# Using the pressure to bring the lattice parameter c of Cu3Ir (Cmmm) to a wanted value

Problem: at which pressure does the lattice parameter c of Cu3Ir (Cmmm) reach 8.4602 Å, within 0.0090 Å? We answer this with PBEsol calculations in Quantum ESPRESSO 7.5. Calculations are available only at the following settings: 0, 4, 8 and 12 GPa.

At 0 GPa, the first result is 8.5146 Å. So far the result is too high. We know that pressure usually shortens the lattice parameters. Following that, the next run uses 4 GPa and yields 8.4571 Å. This is within the tolerance, so the search ends. For exactly 8.4602 Å, interpolation between the runs gives about 3.78 GPa.